Finding the pressure that gives Al2CdS4 (I-4) its wanted refractive index

Which pressure gives Al2CdS4 (I-4) a refractive index of 2.366, within 0.005, is the question here, and calculations with PBEsol in VASP 6.6.1 settle it. Runs are available at 0, 2, 4 and 6 GPa and at no other settings.

The search starts at 0 GPa, where the result is 2.297. The initial run, at the extreme setting, undershoots. Since nothing lies further out, the search continues inward with 2 GPa, which returns 2.333. A straight line through the last two runs reaches the target at about 3.8 GPa. The nearest available setting is 4 GPa, and it gives 2.368. This is within the tolerance of the target value, so the search ends.